# Finding the biaxial strain in the (0001) plane that gives Al2BiP (R-3m) a chosen Fermi velocity

The biaxial strain in the (0001) plane is varied until the Fermi velocity of Al2BiP (R-3m), calculated with PBEsol in VASP, lies within 0.090 ×10⁵ m/s of 11.111 ×10⁵ m/s. Calculations are available only at -2.4, -1.2, 0, +1.2 and +2.4 %.

The first run, at 0 %, gives 9.906 ×10⁵ m/s. Too low, but a single run gives no direction. A second run at +2.4 % gives 9.336 ×10⁵ m/s. Wrong direction: the next run, at -1.2 % on the other side, gives 10.363 ×10⁵ m/s. By a straight line through the last two points the target lies at about -3.8 %. The run at -2.4 %, nearest to it, gives 11.060 ×10⁵ m/s. That is close enough to 11.111 ×10⁵ m/s. The search needed four runs in all.